Which of 14 point defects in crystals that contain tellurium has a maximum gap near the Fermi level of 0.28 eV, within 0.01 eV? The candidates are calculated one by one with rev-vdW-DF2 in CP2K 2026.2. Values of the change in volume per atom, known from earlier calculations, are tabulated below for all candidates.

| candidate | crystal structure | defect | change in volume (%) |
|---|---|---|---|
| W2TeS3 | Pmn2_1 | P-doped, cell of 24 atoms | -2.7 |
| Cs2Te3 | Cmc2_1 | 12.5% Ba | -3.1 |
| Mo4TeSe3S4 | Pm | 25% Nb | 1.2 |
| Ge3SnTe3Se | Pm | Ag-doped, cell of 32 atoms | -2.3 |
| SnSb2Te4 | R-3m | 6.25% P | -2.6 |
| Pb3TeSeS | P3m1 | Bi-doped, cell of 24 atoms | -0.4 |
| GeSb2Te4 | R3m | Na-doped, cell of 49 atoms | 0.1 |
| WMoTe4 | P-3m1 | 4.17% P | -1.5 |
| MoTe2 | P6_3/mmc | 25% Sb | -3.1 |
| In2TeSe | R3m | Bi-doped, cell of 28 atoms | 1.4 |
| SnBiSbTe4 | R3m | Zr-doped, cell of 28 atoms | -0.6 |
| PbTe | rock salt | Na-doped, cell of 32 atoms | -1.2 |
| WMoTe2Se2 | P-6m2 | Bi-doped, cell of 24 atoms | 0.1 |
| Ge2Sb2Te5 | P-3m1 | 12.5% Sn | -0.7 |

In earlier results for point defects in crystals that contain tellurium, the change in volume per atom and the maximum gap near the Fermi level mostly move in opposite directions: a larger change in volume per atom goes with a smaller maximum gap near the Fermi level. This is used to select candidates.

1. For Na-doped PbTe, the first candidate, the calculated maximum gap near the Fermi level is 0.59 eV.
2. With the value too high, Mo4TeSe3S4 with 25% Nb is chosen next for its larger change in volume per atom of 1.2 %. Its result is 0.28 eV.

This crystal is the one looked for, and no further candidates need to be examined.